This entry searches 13 sheets that contain bismuth for an ionisation energy of 5.40 eV within 0.10 eV. Each candidate is calculated in turn with rev-vdW-DF2 in VASP. The following values of band gap come from earlier calculations on the candidates.

| candidate | form | band gap (eV) |
|---|---|---|
| PbBi2Se4 | single layer | 0.92 |
| AgBiCl2O | single layer | 0.92 |
| BiIO | 2 layers | 1.49 |
| Bi2Sb2Te5S | single layer | 0.67 |
| BiSb3Te2Se4 | 3 layers | 0.41 |
| GaBi2SbTe6 | 2 layers | 0.24 |
| MnBi2Te4 | 2 layers | 0.48 |
| GeBi2Te4 | parallel, Te over Bi | 0.73 |
| Bi3SbTe6 | single layer | 0.87 |
| BiBrO | single layer | 2.43 |
| ZnBi2Te4 | 2 layers | 0.33 |
| Bi2S2O | 2 layers | 0.70 |
| BiClO | 2 layers | 2.64 |

The candidates are sheets that contain bismuth. Earlier results for sheets that contain bismuth indicate that a larger band gap mostly comes with a higher ionisation energy, and this guides which candidate is tried.

First candidate: Bi2S2O, giving 5.29 eV. This is too low, so a crystal with a larger band gap is next: GeBi2Te4, with 0.73 eV. It gives 5.13 eV. With GeBi2Te4, the result moved the wrong way despite its band gap. Other factors play a part, and the search goes on. The next candidate, PbBi2Se4, has a larger band gap of 0.92 eV and gives 6.15 eV. A straight line through the last two results puts the target at a band gap of about 0.78 eV. Bi3SbTe6 comes nearest among those left (0.87 eV) and gives 5.46 eV. The search stops here, since this crystal meets the target. Total: four runs.